**Finding the biaxial strain in the (001) plane that gives Co4RuSi10 (I4/mmm) a target mean nearest-neighbour distance**

Target: a mean nearest-neighbour distance of 2.315 Å for Co4RuSi10 (I4/mmm), to within 0.001 Å, by varying the biaxial strain in the (001) plane. Calculations were done with PBE in VASP. The settings open to us are limited to -2, -1, 0, +1 and +2 %.

Starting at 0 %, we obtain 2.325 Å. Stretching a crystal usually moves its atoms apart, as is well established. With the value too high, the search moves to -1 % and obtains 2.320 Å. Drawing a straight line through the last two results suggests about -2.0 %. The nearest setting we can use is -2 %, giving 2.315 Å. That falls within the tolerance, which ends the search after three runs.